### ZrHf2NbO8 (Pmm2): finding the strain along [100] under uniaxial stress that gives a chosen volume per atom

At which strain along [100] under uniaxial stress does the volume per atom of ZrHf2NbO8 (Pmm2) come to 11.200 Å³, within 0.006 Å³? I answered this with PBE calculations in VASP. Runs can be done at -1.5, -0.75, 0, +0.75 and +1.5 % and at no other setting.

The first run, at 0 %, gave 11.181 Å³. The value so far is too low. Since stretching a crystal usually gives it more volume, I moved to +1.5 %, which gave 11.241 Å³. Drawing a straight line through the last two results, I expected the target near +0.47 %. The closest setting I could use was +0.75 %, which gave 11.210 Å³. No setting met the tolerance. The target of 11.200 Å³ lies between the results for 0 % and +0.75 %, which are neighbouring settings, but neither result is close enough. The closer of the two is +0.75 %, at 11.210 Å³. A straight line between the two results reaches the target at about +0.49 %.